A search was made for the share of S replaced by Te at which the band gap of Mo2SeS3 (single layer) equals 1.860 eV to within 0.010 eV, using G0W0@PBE as implemented in VASP 6.6.1. The crystal structures used in these calculations had previously been relaxed with HSE06. Only the settings 0, 16.7, 66.7, 83.3 and 100 % can be examined, as the runs are restricted to these values.

The value obtained at 16.7 %, the starting point, is 2.368 eV. The value is too high, but the direction of the required change is not yet known. A calculation at 83.3 % gives 1.891 eV. Continuing in the same direction, the calculation at 100 % gives 1.865 eV. This is close enough to the target of 1.860 eV, and the search ended after three runs.